Matching a wanted minimum direct gap with one of the crystals of space group R3

We look for a minimum direct gap of 5.20 eV, within 0.09 eV, among 13 crystals of space group R3, calculating one candidate at a time with HSE06 in VASP 6.6.1. The structures themselves were relaxed with PBEsol, not with the method used for the values. Here are the candidates with their known mean atomic mass:

| candidate | mean atomic mass (u) |
|---|---|
| ScAl5N6 | 22.0 |
| Sc2AlGaO6 | 28.3 |
| Mg2Ge2N3Cl3 | 34.2 |
| Li2BiPO6 | 35.0 |
| MgZn5O6 | 37.3 |
| MgZn5Te6 | 93.1 |
| Li2BiAsO6 | 39.4 |
| ScAlBi2O6 | 58.6 |
| CaTiFe2O6 | 29.6 |
| Sc3BiO6 | 44.0 |
| Li2BiSbO6 | 44.1 |
| Mg2TiSnO6 | 31.1 |
| Al4GaIn3O12 | 35.7 |

Earlier results for crystals of space group R3 show that those with a higher mean atomic mass mostly have a smaller minimum direct gap. We use this to guide the choice.

The calculation for Li2BiPO6, the first candidate, gives 2.95 eV.

Too low. We pick a crystal with a lower mean atomic mass, ScAl5N6 (22.0 u), and get 5.25 eV.

This crystal meets the target within the tolerance, and the search ends after two runs.